Target volume per atom of Ni3Pt (Cu3Au type) by varying the pressure

We searched for the pressure that brings the volume per atom of Ni3Pt (Cu3Au type) to 11.742 Å³ within 0.020 Å³, using MEAM in LAMMPS 22 Jul 2025. Runs are available only at 0, 2, 4 and 6 GPa.

First result: 11.957 Å³, at 0 GPa. With the value too high and given that pressure lowers the volume per atom, the search continues at 4 GPa: 11.739 Å³. The target, 11.742 Å³, is met within tolerance, and the search ends.